Objective: find the strain along [001] under uniaxial stress at which the minimum direct gap of KF (rock salt) reaches 6.445 eV, within 0.007 eV. Method: revPBE+D3(BJ) calculations in SIESTA 5.4.2. Runs are available only at the following settings: -2, -1, 0, +1 and +2 %.

The first run, at +2 %, gives 6.312 eV.

The extreme setting used first gave a value below the target, so the search continues on one side only, with 0 %. The result is 6.396 eV.

The last two runs, joined by a straight line, give an estimate of about -1.2 %. The next run is at -1 %, the nearest setting available, and gives 6.421 eV.

Drawing a straight line through the last two points puts the target near -2.0 %. The run at -2 %, the closest available setting, gives 6.443 eV.

This satisfies the tolerance, so no further runs are needed. Total: four runs.